To find the biaxial strain in the (001) plane that brings the minimum direct gap of Ta3NbO10 (Pm) to 2.722 eV (within 0.007 eV), I ran a series of LDA calculations with the unnamed code. Only the following settings are available for the runs: 0, +1.2, +2.4 and +3.6 %.

I started at 0 %, which gives 2.859 eV.

Too high on the first try, and that try was already at one end of the range. So the remaining candidates all lie on one side, and the next run uses +1.2 %, giving 2.803 eV.

Fitting a straight line to the last two runs suggests +2.9 %. The closest setting on offer is +2.4 %, and the result is 2.755 eV.

Drawing a straight line through the last two points puts the target near +3.2 %. The closest setting I can use is +3.6 %, and it gives 2.724 eV.

That meets the target within the tolerance, and the search ends here.